A crystal with the wanted bulk modulus, picked from crystals that contain tin

Looking for a bulk modulus of 43 GPa within 7 GPa among 12 crystals that contain tin, calculating one candidate at a time with SevenNet-0+D3(BJ) in SevenNet. Each candidate's volume per atom is known from previous calculations and listed below.

```
candidate	structure	volume per atom (Å³)
Si6GeSnO16	C2/m	8.6
Zr2SiSnO8	Cmm2	11.5
Al2SnO4	Ama2	14.1
KLaSn2O6	P4/mmm	13.6
SiGeSn2O8	Pmmm	10.6
HfSn3SeS7	Pm	22.3
MgZnSn2O6	Pm	12.0
GeSnO4	Pmmm	11.1
Ba3ZrSn2O9	P-3m1	14.7
ZrSnS4	P2/m	21.8
Hf2SnS6	C2/m	21.7
SiSnN2O	Cc	15.1
```

Earlier results for crystals that contain tin show that those with a larger volume per atom mostly have a lower bulk modulus, which helps pick the next candidate.

We started with Ba3ZrSn2O9. Its bulk modulus comes out at 148 GPa. Since the value exceeds the target, the next candidate is Hf2SnS6, whose volume per atom is larger at 21.7 Å³. Its result is 41 GPa. That settles it: this is the crystal we were looking for.